## Crystals of three elements: selecting by density

Search among 14 crystals of three elements for a density of 4.999 g/cm³, within 0.300 g/cm³. Each density is calculated separately, with SevenNet-l3i5 in SevenNet. Known beforehand: the mean atomic mass of every candidate.

```
candidate         mean atomic mass (u)
In8As3P5 (Pm)                       81
SnSiO4 (C222_1)                     35
Mo2SiC (P-6m2)                      58
Cu5AgSb2 (Amm2)                     84
Al3NiN (Pm-3m)                      31
Zn5HgSe6 (Pm)                       83
MgAl2O4 (I4/mmm)                    20
Ta6AuPd (Pm-3)                     174
HfTi3O8 (C222)                      38
GeSnO4 (I4_1/a)                     43
Al4PN3 (Pm)                         23
Al5InN6 (R3)                        28
Sc2SnO5 (Pnma)                      36
MnNiBi2 (P-3m1)                    133
```

In crystals of three elements, the density is mostly higher where the mean atomic mass is higher. Earlier results show this, and we use it to choose.

First candidate: Zn5HgSe6, giving 5.593 g/cm³. The result is above the target. So the next pick is In8As3P5, with a lower mean atomic mass of 81 u. It gives 4.874 g/cm³. That is close enough to 4.999 g/cm³. This crystal is the answer.